The aim is to find the thickness of a film with (110) faces at which the band gap of LaSO (Cmce) equals 1.79 eV, within a tolerance of 0.02 eV. The calculations use PBE in CP2K 2026.2. These calculations start from structures that had already been relaxed with r2SCAN. The set of settings at which calculations were possible is limited to 5.4, 8, 10.7 and 13.4 Å.

A first run is made at 5.4 Å, giving 2.05 eV. A value that is too high at an extreme setting leaves only one direction open. Accordingly, 8 Å was examined next, and it gave 1.89 eV. Although the previous step brought the value closer to the target, it did not go far enough. The next run is made further on, at 10.7 Å, and yields 1.79 eV. This lies within the tolerance around the target of 1.79 eV, and the search ends after three runs.